This section looks for the pressure at which ZrHfPb2O6 (P4/mmm) has a mean nearest-neighbour distance of 2.2248 Å. A deviation of 0.0010 Å is allowed. The calculations use MACE-MPA-0+D3(BJ) in MACE. Results can be computed for 0, 2, 4 and 6 GPa, but not for any other setting.

A first run is made at 0 GPa. It gives 2.2437 Å. So far the result is too high. Since pressure usually brings the atoms closer together, the next setting should be 4 GPa. The run with 4 GPa gives 2.2279 Å.

The value moved toward the target, but it did not reach it. So I went further, to 6 GPa. The result is 2.2206 Å. Between 4 GPa and 6 GPa there is no further setting. The target of 2.2248 Å lies between their two results. Still, both are outside the tolerance. Of the two, 4 GPa comes closest with 2.2279 Å. A linear estimate gives about 4.8 GPa for the target.

The following table gives each run in the order of calculation.

| pressure (GPa) | mean nearest-neighbour distance (Å) |
|---|---|
| 0 | 2.2437 |
| 4 | 2.2279 |
| 6 | 2.2206 |